# Searching crystals of space group I-4m2 for the desired formation energy

Which of 14 crystals of space group I-4m2 has a formation energy of -0.57 eV/atom, within 0.03 eV/atom? The candidates were calculated one at a time with PBE+D4 in CP2K to answer this. The following table gathers the volume per atom of the candidates, taken from earlier calculations.

```
candidate	volume per atom (Å³)
GaIn2SbAs2	28.79
In3AsP2	26.74
MgZn2Se2S	22.89
Zn8Te4SeS3	24.30
Ga3SbAs2	24.83
In3SbP2	28.72
MgZn2O3	12.17
Zn8Te4Se3S	25.23
MgZn2Se3	24.11
AlGa2As2N	18.60
K5BaSrSb3	43.44
Zn2HgSe2S	23.80
AlGa2Sb2P	25.88
AlGa2As2P	21.98
```

Earlier results for crystals of space group I-4m2 show that those with a larger volume per atom mostly have a higher formation energy, and this guided the choice of candidates.

1. The first candidate is MgZn2Se2S, whose formation energy comes out as -0.91 eV/atom.
2. Being too low, the result leads to In3SbP2, a candidate with a larger volume per atom of 28.72 Å³. Its calculation gives -0.12 eV/atom.
3. From a straight line through the last two results, the target should lie at a volume per atom of about 25.40 Å³. Among the remaining crystals, Zn8Te4Se3S, at 25.23 Å³, is closest and gives -0.57 eV/atom.

This is the crystal that was sought, and the search ends here.